## Setting the density of ScInN2 (R-3m) by varying the biaxial strain in the (0001) plane

In this section I look for the biaxial strain in the (0001) plane that brings the density of ScInN2 (R-3m) to 6.65 g/cm³, within 0.01 g/cm³, with calculations done in GPAW at the WC level. Only the settings -0.75, 0, +0.75 and +1.5 % were available for the runs.

I started with a run at 0 %, which gives 6.58 g/cm³. It is known that stretching a crystal usually lowers its density. As the current value was too low, this pointed towards -0.75 %, and that run returned 6.65 g/cm³. Since this result lies within the tolerance, the search was complete after two runs.